Calculations with PBEsol in VASP are carried out at several settings of strain along [001] under uniaxial stress in order to determine where the density of states near the Fermi level of HfGa2Co2 (I4/mmm) reaches 0.503 states/eV per atom, within 0.006 states/eV per atom. Runs can be carried out at -1, 0, +1 and +2 % only.

An initial calculation at 0 % yields 0.528 states/eV per atom.

The target has been exceeded. A second point is needed to determine the direction, so a run at +2 % follows, giving 0.615 states/eV per atom.

A linear estimate based on the last two results places the target near -0.6 %. The run is made at the closest available setting, -1 %, and yields 0.500 states/eV per atom.

This result is within the tolerance, and the search ends after three runs.